At which strain along [001] under uniaxial stress does the mean nearest-neighbour distance of Si3Ge3Sn4 (Imm2) reach 2.571 Å, within 0.001 Å? This is answered with PBE calculations in VASP. Calculations can be carried out only at the following settings: -1.5, -0.75, 0, +0.75 and +1.5 %.

The search starts at 0 %, which gives 2.567 Å. Physically, stretching a crystal usually moves its atoms apart. The value so far being too low, the next run uses +1.5 % and produces 2.571 Å. The search is complete, since this value is within the tolerance.